Here is our question. At which biaxial strain in the (001) plane does the mean nearest-neighbour distance of KLaRu2O6 (Amm2) reach 2.106 Å, within 0.002 Å? We answer it with PBEsol calculations in VASP. Only the following settings can be chosen for a run: 0, +1.2, +2.4 and +3.6 %.

Our starting point is +2.4 %. There the calculation gives 2.096 Å. The current value is too low. Here the physics helps, since stretching a crystal usually moves its atoms apart. The next setting is therefore +3.6 %. It gives 2.107 Å. This is within the tolerance. So the search stops here.